Screening films with (0001) faces for a target minimum direct gap

Which of 12 films with (0001) faces reaches a minimum direct gap of 1.736 eV, within 0.100 eV? PBEsol calculations in GPAW test one candidate at a time. Earlier calculations give the mean nearest-neighbour distance of each candidate:

```
candidate,crystal structure,film,mean nearest-neighbour distance (Å)
SrCd2As2(0001),P-3m1,7.3 Å,2.73
Na3Bi(0001),P6_3/mmc,4.8 Å,3.10
In2S3(0001),R-3c,8.8 Å,2.57
Si4Br(0001),–,"13 Å, H-capped, Br at the surface",2.30
LuF3(0001),P-3c1,3.4 Å,2.23
Ga2Se3(0001),R-3c,8.8 Å,2.56
In2O3(0001),R-3c,4.8 Å,2.03
MgGeO3(0001),R-3,18.3 Å,1.91
Lu2O3(0001),P-3m1,11.4 Å,2.22
Si3Cl(0001),–,"10 Å, H-capped, Cl at the surface",2.21
Ge15Sb2N18(0001),–,"8 Å, Sb at the surface",1.92
Na3P(0001),P6_3/mmc,17.5 Å,2.88
```

Since a larger mean nearest-neighbour distance has mostly meant a smaller minimum direct gap for films with (0001) faces in earlier results, the next candidate is picked by its mean nearest-neighbour distance.

LuF3(0001) comes first. Its minimum direct gap is 6.177 eV. The result is too high. Next comes Na3Bi(0001), whose mean nearest-neighbour distance is larger (3.10 Å). It gives 0.215 eV. A straight line through the last two results puts the target at a mean nearest-neighbour distance of about 2.88 Å. Of those left, Na3P(0001) comes nearest (2.88 Å) and gives 0.480 eV. To go up, the next choice is In2S3(0001), whose mean nearest-neighbour distance of 2.57 Å is smaller. It gives 1.798 eV. This crystal is the one the search was looking for.